Ga2O3 (C2/m): locating the share of Ga replaced by Al that yields a chosen band gap

Using HSE06@PBE in GPAW, runs on Ga2O3 (C2/m) are made at several values of share of Ga replaced by Al until the band gap comes to 5.408 eV, within 0.100 eV. The structures used here are those obtained from a relaxation with PBE. No settings other than 0, 25, 50, 75 and 100 % could be computed in this series.

The series began at 25 %, with a result of 4.153 eV.
As the value is too low and the direction is not yet known, a second point was calculated at 50 %. The result was 4.846 eV.
A linear estimate from the last two results places the target near 70 %. The run at 75 %, the closest setting available, gave 5.430 eV.
The result agrees with the target of 5.408 eV within the tolerance, so no further runs are needed. The search took three runs.